The aim is to find which of 11 crystals of space group Pm-3m has a bulk modulus of 243.19 GPa within 10.00 GPa. Calculations with SevenNet-l3i5 in SevenNet treat the candidates one after the other.

The table below gives the mean nearest-neighbour distance of every candidate from earlier calculations.

```
candidate	mean nearest-neighbour distance (Å)
Sc3CdC	2.471
Mg3ZnSeS3	2.640
Zr3NbN4	2.287
Ca3AsN	2.581
GaW3C	2.255
La3ZrO	2.752
Ca3MgO	2.723
V4CN3	2.064
AlIn3N4	2.298
Ta4CN3	2.215
ZrHf3C4	2.334
```

The choice of candidates follows a trend seen in earlier results for crystals of space group Pm-3m. In these, a larger mean nearest-neighbour distance usually comes with a lower bulk modulus.

1. Our first calculation, for Mg3ZnSeS3, gives 71.44 GPa.
2. Since the result is too low, the next candidate has a smaller mean nearest-neighbour distance. AlIn3N4 (2.298 Å) gives 187.03 GPa.
3. From a straight line through the two most recent results, the target corresponds to a mean nearest-neighbour distance of about 2.132 Å. The closest remaining crystal is V4CN3 (2.064 Å), with a result of 316.57 GPa.
4. A linear estimate from the last two results places the target near a mean nearest-neighbour distance of 2.197 Å. The nearest remaining candidate, Ta4CN3 with 2.215 Å, yields 344.97 GPa.
5. Contrary to the rule of thumb, Ta4CN3 takes the value further from the target. The mean nearest-neighbour distance evidently does not decide the outcome alone, and the search goes on. A larger mean nearest-neighbour distance should lower the result, so we calculate Zr3NbN4, with 2.287 Å, and find 252.14 GPa.

The crystal thus meets the target of 243.19 GPa, and no further candidate is needed.